# Looking through crystals of four elements for a target effective hole mass

You wanted to know which of the 11 crystals of four elements has an effective hole mass of 0.33 mₑ, within 0.06 mₑ. Since the effective hole mass has to be calculated for one candidate at a time, I ran them one after another with PBEsol in the unnamed plane-wave code. For each candidate, the minimum direct gap is known from earlier calculations. Here they are:

```
candidate,structure,minimum direct gap (eV)
KScTi2O6,Amm2,3.1
BaLa3As3S,P-6m2,1.1
Mg2InCuS4,I-42m,1.1
AlGa2InO6,R3,2.7
CaInAsO,P6_3mc,0.8
ZrHfTi2S8,Pmm2,0.6
ZrHfGe2O8,Cm,4.0
SiGe3Sn2N8,Cm,1.1
LuYIn2O6,Imm2,2.1
Al4GaB7N12,P3m1,2.7
Al4SbAs2P,R3m,0.7
```

Earlier results for crystals of four elements show that those with a larger minimum direct gap mostly have a larger effective hole mass, and I used this to guide the choice.

My first choice was KScTi2O6, and its effective hole mass turned out to be 1.62 mₑ. Being too high, the result pointed to a crystal with a smaller minimum direct gap. That was BaLa3As3S, at 1.1 eV, with a result of 0.35 mₑ. That matches 0.33 mₑ, so this crystal is the one the search was after.